### A crystal among crystals of space group P-43m with the target lattice parameter a

I went looking among 9 crystals of space group P-43m for one with a lattice parameter a of 4.67 Å (tolerance 0.06 Å), running the chgnet package with CHGNet 0.3.0 on one candidate after another. I already had the mean atomic mass for all of them:

```
candidate  mean atomic mass (u)
ZnCd3Se4                     90
SiGe3C4                      37
AlIn3P4                      62
ZnCd3S4                      66
Si4GeC3                      28
SiGe7                        67
ZnCd3Te4                    114
Mg3ZnS4                      33
In4AsN3                      72
```

I chose with one rule in mind: for crystals of space group P-43m, earlier results show the mean atomic mass and the lattice parameter a mostly rise together, so a higher mean atomic mass points to a larger lattice parameter a.

1. First up was ZnCd3S4, at 5.82 Å.
2. That was too high. I tried Si4GeC3 next, with a mean atomic mass of 28 u, which is lower, and found 4.66 Å.

So this is the crystal I was looking for, and I stopped after two runs.